Searching among crystals that contain palladium for a given net spin moment per atom

In this exercise, the net spin moment per atom of 13 crystals that contain palladium is calculated candidate by candidate with PBE in SIESTA, until one is found at 1.868 μB within 0.050 μB. The geometries were not optimized anew: they had been relaxed beforehand with PBEsol.

For each candidate, the density of states near the Fermi level has already been calculated. The table gives these values.

| candidate | structure | DOS within 0.2 eV of the Fermi level (states/eV per atom) |
|---|---|---|
| Co3Pd | Pmmm | 1.005 |
| Ni3Pd | Fm-3m | 1.622 |
| Ni2Pd | Immm | 1.592 |
| CoPd | R-3m | 1.092 |
| FePd | R-3m | 0.855 |
| CoNiPd | I4mm | 1.041 |
| FeCoPdIr | Pmmm | 1.076 |
| FeCoPd | Imm2 | 1.052 |
| FePd | CsCl type | 1.421 |
| CoNiPdPt | P4mm | 1.103 |
| MnPd3 | Cu3Au type | 0.901 |
| Fe3Pd2 | I4/mmm | 0.716 |
| Fe2Co3Pd3 | Fmmm | 0.821 |

The choice is guided by a tendency seen in earlier results for crystals that contain palladium: a higher density of states near the Fermi level mostly goes with a smaller net spin moment per atom. For Co3Pd, the first candidate, the net spin moment per atom is found to be 1.394 μB. Since the value is too low, the next candidate should have a lower density of states near the Fermi level. We choose Fe3Pd2 (0.716 states/eV per atom), which gives 1.845 μB. The value is within the tolerance of the target, and this crystal is the one sought.